# Tuning the film height of WSe2 (single layer) by biaxial strain in its plane

For WSe2 (single layer), the film height should reach 3.30 Å, give or take 0.01 Å. The setting varied is the biaxial strain in its plane, and each run uses rSCAN in GPAW. Runs are available only at the following settings: 0, +1, +2 and +4 %.

Starting at 0 %, the calculation gives 3.32 Å.

Since the first value, taken at one end of the available settings, was too high, the remaining candidates all lie on a single side. Next comes +2 %, and it gives 3.28 Å.

Drawing a straight line through the last two results puts the target near +1.0 %. The closest setting on offer is +1 %, and it gives 3.30 Å.

The run at +1 %, with 3.30 Å, meets the target. The search needed three runs.